At which strain along [110] under uniaxial stress does the volume per atom of Cu2ZnSnS4 (I-4) reach 19.445 Å³, within 0.010 Å³? This question is answered by calculations with PBEsol in VASP. Runs are available at -3.6, -2.4, -1.2 and 0 % and at no other settings.

Starting at -2.4 %, the value comes out as 19.267 Å³.
The value obtained so far is too low. Since stretching a crystal usually gives it more volume, the next run uses -1.2 %, which gives 19.353 Å³.
From the last two runs, a linear estimate gives about +0.1 %. The next run is made at 0 %, the setting closest to it, with the result 19.439 Å³.
This result lies within the tolerance of the target, and the search ends here.